Finding the strain along [100] under uniaxial stress that gives Al2GaB2As5 (Imm2) a target mean nearest-neighbour distance

Here we search for the strain along [100] under uniaxial stress that brings the mean nearest-neighbour distance of Al2GaB2As5 (Imm2) to 2.2766 Å within 0.0006 Å, using MACE-MPA-0+D3(BJ) in MACE. The available settings are -3, -2, -1 and 0 %, and no others can be used for a run.

Our first calculation is at −1 %. It gives 2.2733 Å.
The current value is too low, and since stretching a crystal usually moves its atoms apart, we choose 0 % for the next run. It yields 2.2766 Å.
That is within the tolerance, and the search ends here.